**Finding the right shear strain between [001] and [100] for a chosen mean nearest-neighbour distance in Fe3CoNi5Pt3 (Pmmm)**

At which shear strain between [001] and [100] does the mean nearest-neighbour distance of Fe3CoNi5Pt3 (Pmmm) reach 2.5038 Å, within 0.0010 Å? Calculations with PET-OMat-S in UPET can answer this. Runs were possible at a fixed set of settings only. These were 0, +0.75, +1.5 and +2.25 %.

At 0 %, the calculation gives 2.5286 Å. The search began at an extreme setting. The result came out too high. Only settings on one side can bring it down, so +1.5 % is next. The new value is 2.5121 Å.

A linear estimate from the last two results points to about +2.25 %. We run the closest setting, +2.25 %, and get 2.5040 Å. This is close enough to the target of 2.5038 Å. The search stops after three runs.

The table below lists every run described above, in the order they were made.

| strain (%) | mean nearest-neighbour distance (Å) |
|---|---|
| 0 | 2.5286 |
| 1.5 | 2.5121 |
| 2.25 | 2.5040 |